Setting the share of Si replaced by In to get the target maximum gap near the Fermi level for SiS2 (P2_1/c)

I wanted to find the share of Si replaced by In at which SiS2 (P2_1/c) has a maximum gap near the Fermi level of 2.792 eV (tolerance 0.100 eV), so I ran the unnamed code with r2SCAN0 at several settings. The structures themselves come from an earlier relaxation with r2SCAN+D3(BJ). Runs are possible only at 0, 6.25, 12.5 and 25 %.

My first run, at 0 %, gave 5.008 eV. The value from my first run was too high, and that run had used the last setting available in that direction. That left one side only, so I tried 6.25 % and got 3.660 eV. A linear estimate from the two latest runs gives about 10.3 %. The nearest available setting is 12.5 %, and there the result was 3.155 eV. Still not far enough, so I pushed on to 25 %, which gave 2.444 eV. I could not find a setting within the tolerance. The target, 2.792 eV, lies between what I got for 12.5 % and for 25 %, which are next to each other in the list. 25 % is closer, with 2.444 eV, and linear interpolation suggests the target would be reached near 18.9 %.